## On the choice of share of Ga replaced by Al that gives GaInN2 (Cm) a desired density

The question here is at which share of Ga replaced by Al the density of GaInN2 (Cm) reaches 6.129 g/cm³, within 0.050 g/cm³, and calculations with PBE+D3(BJ) in SIESTA 5.4.2 are used to answer it. The search is confined to the settings 0, 33.3, 66.7 and 100 %, since these are the only ones at which a run can be made.

A first calculation at 0 % yields 6.415 g/cm³. The search began at an end of the available settings, where the result proved too high. With every remaining option on the opposite side, the natural next step was 66.7 %, and it produced 5.768 g/cm³. On a linear estimate based on the last two runs the target lies at roughly 29 %. Of the settings available, 33.3 % comes closest, and there the result is 6.096 g/cm³. With this value inside the tolerance, the search comes to an end.